The target is a density of 7.7 g/cm³, within 0.3 g/cm³. There are 8 crystals of two elements to choose from. Each is calculated in turn with RPBE+D4 in VASP.

The following table lists the candidates with their mean atomic mass, known beforehand.

| candidate | structure | mean atomic mass (u) |
|---|---|---|
| TaN | NiAs type | 97.48 |
| WO3 | P4/nmm | 57.96 |
| PbTe | rock salt | 167.40 |
| PdBi2 | C2/m | 174.79 |
| PbSe | rock salt | 143.09 |
| MnS | zinc blende | 43.50 |
| Ni2Si | Pnma | 48.49 |
| TaN | rock salt | 97.48 |

For crystals of two elements, earlier results link the mean atomic mass and the density. A higher mean atomic mass mostly means a higher density. The choice of candidates follows this rule. First, TaN (rock salt) is calculated. The result is 15.3 g/cm³. The result is above the target. The next choice is Ni2Si, with a lower mean atomic mass of 48.49 u. It gives 7.7 g/cm³. This is the crystal we were looking for. No more candidates are needed.